Problem: which of 10 films with (11-20) faces that contain yttrium has a surface energy of 0.9 J/m² within 0.1 J/m²? The surface energy is calculated one candidate at a time with PBE in the unnamed code.

The table lists the mean nearest-neighbour distance of each candidate as obtained in earlier calculations.

```
candidate         crystal structure   film  mean nearest-neighbour distance (Å)
YScInN3(11-20)                 P3m1  6.7 Å                               2.1489
Y2ScAlO6(11-20)               P-6m2  5.3 Å                               1.9745
Y3In2N5(11-20)                 R-3m  3.4 Å                               2.1535
Y2O3(11-20)                   P-3m1  7.3 Å                               2.1670
Y2Ni2BiSb(11-20)                R3m  4.5 Å                               2.5641
LaY4N5(11-20)                  R-3m  7.0 Å                               2.2370
LaY(11-20)                     P3m1  7.4 Å                               3.4891
GdYSb2(11-20)                  R-3m  4.4 Å                               2.9844
YAuGe(11-20)                 P6_3mc  6.7 Å                               2.7734
LuYSe2F2(11-20)                R-3m  8.1 Å                               2.4484
```

The choice is guided by earlier results for films with (11-20) faces that contain yttrium, in which a larger mean nearest-neighbour distance was mostly accompanied by a lower surface energy.

Calculation begins with Y3In2N5(11-20), which gives 1.4 J/m².

The result exceeds the target. The next candidate has a larger mean nearest-neighbour distance: YAuGe(11-20) (2.7734 Å), giving 1.2 J/m².

Too high. Next: GdYSb2(11-20), with a larger mean nearest-neighbour distance (2.9844 Å). Result: 0.9 J/m².

The tolerance is met, and this crystal is the one looked for. The search took three runs.